We screened 12 crystals that contain nitrogen for a minimum direct gap of 1.087 eV, within 0.100 eV, by calculating one candidate at a time with LDA in SIESTA. The crystal structures had been relaxed with PBE+D3(BJ) before these calculations.

The previously known mean atomic mass of the candidates is tabulated below.

```
candidate     structure  mean atomic mass (u)
InAlN2            P-6m2                 42.45
Al2GaB3N6          Amm2                 20.01
SiPbN2             P3m1                 65.82
Zr2TiSnN4Cl4       Fmm2                 45.57
Ga3AlN4            Imm2                 36.52
Ti2BrN2Cl          Pmm2                 39.85
Al2InBN4           Amm2                 29.45
GaB5P2N4           Amm2                 20.15
B4AsN3             Pmm2                 20.02
AlGa2N3            P3m1                 34.74
AlB5N6              R32                 13.76
AlB5N6            P-62m                 13.76
```

For crystals that contain nitrogen, earlier results indicated that the minimum direct gap was mostly smaller when the mean atomic mass was higher. The choice of candidates followed this trend.

The first candidate was Ga3AlN4, with a calculated minimum direct gap of 1.839 eV.

To lower the result, we selected Zr2TiSnN4Cl4, whose mean atomic mass of 45.57 u was higher, and obtained 1.233 eV.

Since the value exceeded the target, the next candidate was chosen with a higher mean atomic mass. The calculation for SiPbN2 (65.82 u) yielded 1.145 eV.

This value fell within the tolerance, so the crystal was accepted and the search was concluded.